Which of 12 crystals that contain cadmium has a minimum direct gap of 1.33 eV, within 0.07 eV? The minimum direct gap is calculated for one candidate at a time, with PBE in the unnamed plane-wave code.

Each candidate's mean atomic mass is known beforehand, as listed below.

```json
[
  {"candidate": "NaCdAsO4 (Pnma)", "mean atomic mass (u)": 39.2},
  {"candidate": "ZnCdAs4 (F222)", "mean atomic mass (u)": 79.6},
  {"candidate": "CdPbS2 (I4/mcm)", "mean atomic mass (u)": 95.9},
  {"candidate": "Mg2ZnCdSe4 (Pm)", "mean atomic mass (u)": 67.8},
  {"candidate": "Cd2TeSe (P-4m2)", "mean atomic mass (u)": 107.8},
  {"candidate": "Zn2Al2CdO6 (R3m)", "mean atomic mass (u)": 35.7},
  {"candidate": "Be3CdO4 (Amm2)", "mean atomic mass (u)": 25.4},
  {"candidate": "Zn3CdHgSe5 (Imm2)", "mean atomic mass (u)": 90.4},
  {"candidate": "MgCdO2 (R-3m)", "mean atomic mass (u)": 42.2},
  {"candidate": "MgZnCd2S4 (Pmmm)", "mean atomic mass (u)": 55.3},
  {"candidate": "ZnCd2Se3 (Imm2)", "mean atomic mass (u)": 87.9},
  {"candidate": "ZnCdTe2 (P-4m2)", "mean atomic mass (u)": 108.2}
]
```

Among crystals that contain cadmium, a higher mean atomic mass mostly goes with a smaller minimum direct gap, according to earlier results. The search made use of this.

1. First, MgCdO2 is tried. It gives a minimum direct gap of 1.73 eV.
2. The result is too high. The next crystal, Mg2ZnCdSe4, has a higher mean atomic mass of 67.8 u. It yields 1.49 eV.
3. The last two results define a straight line. It reaches the target near a mean atomic mass of 84.9 u. ZnCd2Se3, with 87.9 u, is closest. It yields 0.62 eV.
4. A straight line through the last two results puts the target at a mean atomic mass of about 71.5 u. Of the remaining candidates, ZnCdAs4 comes nearest, with 79.6 u. It gives 0.68 eV.

Of the values computed in four runs, the one for Mg2ZnCdSe4 (1.49 eV) came closest. By those results and the search rule, the wanted crystal should have a mean atomic mass between 67.8 u and 79.6 u. No untried candidate falls there, so the search ends without a result.